Using PBE in GPAW, we look for the pressure that brings the lattice parameter b of Nb2AsP (Pc) to 4.796 Å, within 0.004 Å. Keep in mind, though, that runs are possible at 0, 3, 6 and 12 GPa and nowhere in between.

Beginning at 0 GPa, the result is 4.821 Å. What we have so far is too high. Physics helps here: pressure usually shortens the lattice parameters. Following that, the next setting is 3 GPa, and it gives 4.798 Å. So we have hit the target of 4.796 Å within the tolerance, and it took two runs in total.